Searching crystals of three elements for a target elastic constant C11

Which of these 12 crystals of three elements comes to an elastic constant C11 of 208.17 GPa, within 9.00 GPa? Each is calculated in turn with CHGNet 0.3.0 using the chgnet package.

Earlier calculations give the volume per atom of each candidate:

| candidate | structure | volume per atom (Å³) |
|---|---|---|
| LiZnAs | half-Heusler | 17.80 |
| Mg3ZnO4 | Pm-3m | 9.78 |
| LiGa2Ru | Heusler | 14.32 |
| BaIrO3 | cubic perovskite | 13.63 |
| CeRh3B | Pm-3m | 15.28 |
| VInO3 | R3c | 11.88 |
| MnCuSb | half-Heusler | 18.63 |
| SrNbO3 | cubic perovskite | 13.66 |
| HgCdSe2 | P-4m2 | 30.33 |
| TiVO4 | I-4m2 | 11.65 |
| K2SnF6 | P-3m1 | 16.81 |
| La2CoO4 | I4/mmm | 14.62 |

For crystals of three elements, previous calculations show a trend: as the volume per atom rises, the elastic constant C11 mostly falls. A larger volume per atom therefore suggests a lower elastic constant C11. The first candidate is LiGa2Ru, with an elastic constant C11 of 78.49 GPa. To raise the result, we choose TiVO4, whose volume per atom of 11.65 Å³ is smaller. The calculation gives 182.58 GPa. Too low. The next candidate should have a smaller volume per atom, so we take Mg3ZnO4 (9.78 Å³). Its result is 212.40 GPa. This result lies within the tolerance, which identifies the crystal being searched for.